**Selecting from crystals of space group R3m that contain arsenic by density**

One at a time, 12 crystals of space group R3m that contain arsenic are calculated with PET-OMAD-S in UPET until one has a density of 8.537 g/cm³, within 0.200 g/cm³.

Known values of mean atomic mass for the candidates:

| candidate | mean atomic mass (u) |
|---|---|
| Al5As4P | 46.56 |
| GaSb3As3P | 86.34 |
| Ga3BAs4 | 64.96 |
| VWAsC | 80.43 |
| AlGa6As7 | 69.27 |
| AlGa2In2As5 | 77.07 |
| ZnSnAsN | 68.25 |
| Bi4SbAs3 | 147.81 |
| In8As4P3N | 82.82 |
| K4CdAsP | 53.53 |
| Ga7SbAs5P | 72.53 |
| Al5As2P2N | 36.07 |

Among crystals of space group R3m that contain arsenic, a higher mean atomic mass mostly goes with a higher density, according to earlier results. The search uses this.

The first candidate is K4CdAsP, with a density of 2.455 g/cm³.

That is too low, so a crystal with a higher mean atomic mass comes next: Bi4SbAs3, with 147.81 u. It gives 8.512 g/cm³.

This is the crystal that was looked for, and the search ends.